We looked for a crystal with a formation energy of -0.4691 eV/atom, within 0.0400 eV/atom, among 10 crystals that contain indium. Each candidate was calculated in turn with PBEsol in Quantum ESPRESSO.

For every candidate, the mean atomic mass had been known beforehand. The values are given below.

| candidate | mean atomic mass (u) |
|---|---|
| AlInTe2 (I4/mcm) | 99 |
| AlIn4Sb2As3 (Cm) | 95 |
| Sc6Al3Ga2InN12 (P-1) | 32 |
| ScGa2InN4 (Pm) | 44 |
| Y2Sc5InN8 (C222) | 39 |
| InCdSbSe (R3m) | 107 |
| Ga4In3P7 (R3m) | 60 |
| ScAl2Ga2InN6 (Cm) | 36 |
| Al2InAsP2 (Imm2) | 51 |
| GaInP2 (Pmn2_1) | 62 |

Among crystals that contain indium, a higher mean atomic mass had mostly gone with a higher formation energy in earlier results. The choice of candidates followed this trend.

The search began with GaInP2, which gave -0.2745 eV/atom. The value lay above the target. The next candidate therefore had a lower mean atomic mass: Al2InAsP2, with 51 u, which gave -0.4067 eV/atom. A straight line through the two most recent results met the target at a mean atomic mass of about 46 u. Since ScGa2InN4 came nearest with 44 u, it was taken next and gave -0.7120 eV/atom. The search ended without a match. Taken together with the rule that had guided it, the results indicated that the desired crystal would have its mean atomic mass between 44 u and 51 u, yet none of the candidates still untried fell within that range. The nearest value obtained was that of Al2InAsP2, at -0.4067 eV/atom.